To find which of 14 crystals that contain cobalt has a maximum zone-centre phonon frequency without LO shift of 386 cm⁻¹ within 5 cm⁻¹, we run LDA calculations in VASP, one candidate at a time.

The mean nearest-neighbour distance of every candidate is already known from earlier calculations. The table below collects these values.

```
candidate  structure  mean nearest-neighbour distance (Å)
FeCoRuSi       F-43m                                2.452
AlCo2Mo      Heusler                                2.495
CoRh            Pmmn                                2.513
CoSi2       fluorite                                2.289
LaCo3B         Pm-3m                                2.135
Co2AuSn       P4/mmm                                2.636
FeCo2Si      Heusler                                2.377
TiMnCo2      Heusler                                2.458
CoNiSiSn        P4mm                                2.340
CoGe           P2_13                                2.345
TiCo2Sn      Heusler                                2.572
AlCo2W        P4/mmm                                2.456
Al2CoCu       P4/mmm                                2.455
CoSi       CsCl type                                2.367
```

Looking at earlier results for crystals that contain cobalt, a larger mean nearest-neighbour distance usually comes with a lower maximum zone-centre phonon frequency without LO shift. The search makes use of this.

First up is CoGe, which gives 304 cm⁻¹. The value falls short, so we move to CoSi2, with a smaller mean nearest-neighbour distance of 2.289 Å, and obtain 348 cm⁻¹. That is too low, so we turn to a crystal with a smaller mean nearest-neighbour distance: LaCo3B, whose mean nearest-neighbour distance is 2.135 Å. It gives 608 cm⁻¹. No untried candidate has a mean nearest-neighbour distance between 2.135 Å and 2.289 Å, which is where the results so far and the search rule place the wanted crystal. The search therefore ends here without a hit, with CoSi2 closest at 348 cm⁻¹.